For Ni7PdSi8 (Pm), the biaxial strain in the (010) plane is sought at which the volume per atom equals 12.606 Å³ within a tolerance of 0.005 Å³. The calculations use PBE in VASP. At settings other than -1, -0.5, 0, +0.5 and +1 %, no runs could be done.

Starting at 0 %, one obtains 12.592 Å³.

It is known that stretching a crystal usually gives it more volume. With the current value too low, the search therefore moves to +0.5 %, where the result is 12.609 Å³.

With this value the tolerance is met, and the search is complete.